### Net spin moment per atom across crystals of three elements: search for a target value

The goal is a net spin moment per atom of 0.681 μB, with a tolerance of 0.050 μB. We go through 11 crystals of three elements one at a time and calculate the net spin moment per atom with r2SCAN in the unnamed code. A relaxation with PBEsol precedes these calculations and supplies the crystal structures. Earlier calculations provide the following values of the density of states near the Fermi level for the candidates.

```
candidate                  DOS within 0.2 eV of the Fermi level (states/eV per atom)
Ni6PdPt (Pmm2)                                                                 1.352
CrFeGe (P-62m)                                                                 1.109
Sr2CrO4 (I4/mmm)                                                               0.373
InCo2Cu (Cm)                                                                   0.636
Co3Ni4Pt (P2/m)                                                                0.860
MnGaNi2 (I4/mmm)                                                               0.375
FeCoNi (P3m1)                                                                  0.947
NbMnSn2 (P2_1)                                                                 0.589
YMnSi (P4/nmm)                                                                 0.484
FeNiB2 (Amm2)                                                                  0.263
SrRuO3 (cubic perovskite)                                                      0.226
```

The search draws on earlier results for crystals of three elements, which show that a higher density of states near the Fermi level mostly comes with a larger net spin moment per atom.

The search begins with Co3Ni4Pt. Its net spin moment per atom comes out at 1.114 μB. To bring the result down toward the target, we choose a lower density of states near the Fermi level: YMnSi with 0.484 states/eV per atom, giving 0.647 μB. That identifies the crystal in question, which ends the search after two runs.